Among 12 crystals of space group Imm2, the one with a density of 4.421 g/cm³, within 0.200 g/cm³, was sought by calculating one candidate after another with PBE in CP2K 2026.2. Each candidate's mean atomic mass, available before the search, appears in the table below.

| candidate | mean atomic mass (u) |
|---|---|
| CaZrGa2Si2 | 54.49 |
| Zr2Si3O10 | 28.45 |
| GeSn2Pb3 | 155.27 |
| Ga2InSbN2 | 67.34 |
| AlB2Sb3 | 68.98 |
| Si3Ge7 | 59.27 |
| SnSiO4 | 35.13 |
| Ga2InAsP2 | 65.19 |
| Si3Ge2Sn | 58.04 |
| ZrHfTi2O8 | 41.12 |
| Si2N2O | 20.04 |
| SiGeO4 | 27.45 |

The choice of candidates was guided by a trend seen earlier for crystals of space group Imm2: where the mean atomic mass is higher, the density is mostly higher as well. SnSiO4 is taken first, and its density comes to 2.717 g/cm³. Being too low, the result leads to AlB2Sb3, a candidate with a higher mean atomic mass of 68.98 u. Its calculation gives 5.177 g/cm³. Drawing a straight line through the last two points gives a mean atomic mass of roughly 58.58 u for the target, and the nearest remaining candidate, Si3Ge2Sn (58.04 u), yields 4.038 g/cm³. The two most recent results, joined by a straight line, point to a mean atomic mass near 61.72 u, and Si3Ge7, with 59.27 u the closest of those left, gives 4.316 g/cm³. This crystal meets the target within the tolerance and ends the search.